## Finding a crystal of the desired minimum direct gap among crystals of four elements

Calculations with PBEsol in the unnamed code were made one candidate at a time to find which of 13 crystals of four elements had a minimum direct gap of 3.185 eV, with a tolerance of 0.100 eV.

Previous calculations supplied the mean nearest-neighbour distance of all candidates, which are set out in the following table.

| candidate | structure | mean nearest-neighbour distance (Å) |
|---|---|---|
| PaBa2LaO6 | Fm-3m | 2.377 |
| Al3AgAs2Se2 | P-4m2 | 2.459 |
| NbAl2SbO8 | Cm | 1.859 |
| Al5GaAs3P3 | P3m1 | 2.393 |
| ScTaPb2O6 | Amm2 | 2.040 |
| Na2CuPS4 | I-4 | 2.298 |
| Al2In4As5P | P3m1 | 2.519 |
| RbKBi2F8 | P2/m | 2.381 |
| Ba2GaIn3O8 | P3 | 2.075 |
| BaZnSO | Cmcm | 2.269 |
| Ca2TaBiO6 | Pmm2 | 2.044 |
| ZnAlNO | Pmc2_1 | 1.866 |
| ThKCuS3 | Cmcm | 2.540 |

The selection was guided by earlier results for crystals of four elements, in which the minimum direct gap was mostly smaller where the mean nearest-neighbour distance was larger.

For Ca2TaBiO6, the first candidate, the minimum direct gap was 2.013 eV.

The value lay below the target. The next candidate therefore had a smaller mean nearest-neighbour distance: NbAl2SbO8, with 1.859 Å, which gave 3.155 eV.

The crystal examined last was accordingly the one being looked for.